**Determination of the biaxial strain in its plane giving a set minimum direct gap for WSeS (single layer)**

Target: a minimum direct gap of 1.455 eV within 0.030 eV for WSeS (single layer). Variable: biaxial strain in its plane. Calculations: PBE, FLEUR. Restriction: the setting is limited to -2, -1, 0, +1 and +2 %.

First result, at 0 %, is 1.706 eV.

Above the target, with no direction known from a single run. Run 2, at -2 %: 1.989 eV.

By a straight line through the last two points, the target lies at about +1.8 %. Next run at +2 %, the nearest possible setting, gives 1.468 eV.

That meets the target of 1.455 eV within the tolerance, so no further run is needed.